### Finding the biaxial strain in the (100) plane that gives TaAl3 (I4/mmm) a chosen density

At which biaxial strain in the (100) plane does the density of TaAl3 (I4/mmm) reach 6.83 g/cm³, within 0.01 g/cm³? Calculations with PET-OMat-S in UPET answer this. Calculations are available only at -1.5, -1, -0.5 and 0 %.

The first result, at 0 %, is 6.79 g/cm³. So far the result is too low, and stretching a crystal usually lowers its density. The search therefore continues with -1 %, giving 6.88 g/cm³. A straight line through the last two runs reaches the target at about -0.44 %. The nearest available setting, -0.5 %, gives 6.83 g/cm³. That lies close enough to the target of 6.83 g/cm³, and the search stops here.